Search over biaxial strain in the (10-10) plane for a chosen volume per atom of Al2GaSb3 (P3m1)

Target: a volume per atom of 29.88 Å³ for Al2GaSb3 (P3m1), within 0.06 Å³. Calculations with PBEsol in VASP search over biaxial strain in the (10-10) plane. Runs can be made at 0, +0.8, +1.6 and +2.4 % and at no other settings.

The search starts at +1.6 % and gets 29.71 Å³.

The value so far is too low. Since stretching a crystal usually gives it more volume, the next run uses +2.4 %, which gives 30.03 Å³. The target of 29.88 Å³ lies between the results for +1.6 % and +2.4 %, the two neighbouring settings, and is matched by neither within tolerance, so no setting is found. +2.4 % is closest, with 30.03 Å³. A linear estimate between them gives about +2.02 %.